**Screening crystals with the zinc-blende structure by their minimum direct gap**

Which of 11 crystals with the zinc-blende structure has a minimum direct gap of 5.08 eV, within 0.10 eV? To find out, the minimum direct gap is calculated for one candidate at a time with PBE0 in PySCF. Before these calculations, the crystal structures had been relaxed with a different method, namely r2SCAN.

Each candidate's mean atomic mass, known beforehand, appears in the table that follows.

```
candidate  mean atomic mass (u)
BP                        20.89
CdTe                     120.00
CdSe                      95.69
LiBr                      43.42
ZnSe                      72.18
GaAs                      72.32
HgS                      116.33
CdS                       72.23
GaP                       50.35
InP                       72.90
CuCl                      49.50
```

Earlier results for crystals with the zinc-blende structure show that those with a higher mean atomic mass mostly have a smaller minimum direct gap. This trend guides the choice of which candidate to try next. We start with GaAs, for which the calculation gives 1.82 eV. Being below the target, the result points toward a lower mean atomic mass, so we calculate BP (20.89 u) and find 5.13 eV. This crystal is therefore the one the search was looking for.